The question is which pressure brings the volume per atom of SrZrAl2O6 (P4/mmm) to 9.921 Å³, within 0.010 Å³. Calculations with r2SCAN in VASP answer it. Runs are available only at 0, 2, 4 and 6 GPa.

The search begins at 0 GPa, with a result of 10.013 Å³. The last result was too high. Given that pressure lowers the volume per atom, 4 GPa is chosen next. It yields 9.834 Å³. By a linear estimate the target lies at about 2.1 GPa. The next run is at the nearest available setting, 2 GPa: 9.921 Å³. The result lies within tolerance. Total: three runs.

Runs, in order of execution:

| pressure (GPa) | volume per atom (Å³) |
|---|---|
| 0 | 10.013 |
| 4 | 9.834 |
| 2 | 9.921 |